## Target mean nearest-neighbour distance within crystals that contain calcium: candidate search

From 13 crystals that contain calcium, a crystal with a mean nearest-neighbour distance of 2.6946 Å, within 0.0200 Å, is to be found. Candidates are calculated singly with SevenNet-l3i5+D3(BJ) in SevenNet. The mean atomic mass, already known for each candidate, is listed below.

| candidate | structure | mean atomic mass (u) |
|---|---|---|
| Ba7CaZr8O24 | Pm-3m | 52.9 |
| Ba3CaZr4O12 | P-42m | 50.4 |
| CaSnO3 | Pnma | 41.4 |
| CaLiGaAs2 | P3m1 | 53.3 |
| Ca2SnPbF8 | P4mm | 46.5 |
| CaMg2Bi2 | P-3m1 | 101.3 |
| SrCaSn2O6 | Imm2 | 46.1 |
| Ca2TiMnO6 | P4/mmm | 27.9 |
| Ca4PdS6 | R-3c | 41.7 |
| Ca2ZrHfO6 | P4/mmm | 44.6 |
| CaF2 | fluorite | 26.0 |
| CaZrO3 | P3m1 | 35.9 |
| BaCaSO | R3m | 56.4 |

For crystals that contain calcium, earlier calculations indicate that the mean nearest-neighbour distance is mostly larger where the mean atomic mass is higher. Candidates are selected with this in mind.

1. The first candidate is CaMg2Bi2, with a mean nearest-neighbour distance of 2.9757 Å.
2. The result is too high. BaCaSO, whose mean atomic mass is lower at 56.4 u, follows and gives 2.6957 Å.

This matches 2.6946 Å within the tolerance, so the search is concluded with this crystal.